Here the question is which of 9 crystals of space group Immm reaches a formation energy of -1.59 eV/atom, give or take 0.10 eV/atom. The formation energy is computed for one candidate at a time, with PBEsol in Quantum ESPRESSO 7.5.

The table below gives the mean nearest-neighbour distance for each candidate, taken from earlier calculations.

```
candidate      mean nearest-neighbour distance (Å)
Ba2PdO3                                      2.243
Ta2CrC3                                      2.149
SrMg2O3                                      2.123
Ti2NiSi6                                     2.449
MgCd2S3                                      2.641
Zr2Ti2NbN5                                   2.168
Ca2Hf4ZnSnO12                                2.112
AgAu2                                        2.854
HfTiSi2O8                                    1.837
```

We can use a trend from earlier results for crystals of space group Immm: those with a larger mean nearest-neighbour distance mostly show a higher formation energy. First, SrMg2O3 is calculated, with a result of -2.73 eV/atom. Because the last result is too low, the next choice is Ti2NiSi6, a crystal with a larger mean nearest-neighbour distance (2.449 Å). It gives -0.35 eV/atom. We next take Ba2PdO3, whose mean nearest-neighbour distance of 2.243 Å is closest to the linear estimate of 2.279 Å from the last two results. It gives -2.03 eV/atom. After three runs, we stop the search without having found the crystal we were looking for. The rule we followed, together with the values obtained so far, places the wanted mean nearest-neighbour distance between 2.243 Å and 2.449 Å. No candidate left on the list lies in that interval. The nearest value we obtained was -2.03 eV/atom, for Ba2PdO3.